### Setting the minimum direct gap of Cu2HgGeS4 (I-42m) by adjusting the strain along [110] under uniaxial stress

For Cu2HgGeS4 (I-42m), I determine with mBJ calculations in VASP the strain along [110] under uniaxial stress at which the minimum direct gap comes to 0.538 eV within 0.006 eV. All structures were relaxed with r2SCAN prior to the calculations reported here. For this question I was limited to 0, +0.75, +1.5 and +2.25 %.

I begin at 0 %, where I find 0.608 eV. My first result, obtained at one limit of the settings, exceeded the target. With only one direction left to explore, I ran +1.5 % next and obtained 0.535 eV. This matches the target of 0.538 eV within the tolerance, so I stopped the search after two runs.